Question: which of 15 crystals of space group P4/mmm that contain tin has an elastic constant C33 of 176.15 GPa, within 9.00 GPa? The elastic constant C33 is calculated with PBEsol in VASP, one candidate at a time.

Earlier calculations give the formation energy of each candidate:

```
candidate	formation energy (eV/atom)
BaTi2SnO6	-2.764
NiAu2Sn	-0.024
AlSnS2F	-1.365
Cd3SnTe4	-0.272
Ca2ZrSnO6	-2.731
SnPb3Te3Se	-0.380
CdSnS2	-0.478
HfSnPb2O6	-2.054
Sn2Pb2TeSe2S	-0.415
NiPd2Sn	-0.405
CuPd2Sn	-0.401
MnSn2	0.155
Ni4CuAgSn2	-0.137
AuPdSn4	-0.288
NiPt2Sn	-0.381
```

Among crystals of space group P4/mmm that contain tin, those whose formation energy is higher have mostly shown a lower elastic constant C33 in earlier results. The search uses this as a guide.

1. The search starts with NiPd2Sn, which gives 258.81 GPa.
2. The result is too high. Next comes MnSn2, whose formation energy is higher (0.155 eV/atom). It gives 125.43 GPa.
3. A straight line through the last two results puts the target at a formation energy of about −0.058 eV/atom. Of those left, NiAu2Sn comes nearest (−0.024 eV/atom) and gives 176.54 GPa.

This is the crystal that was wanted, and the search ends.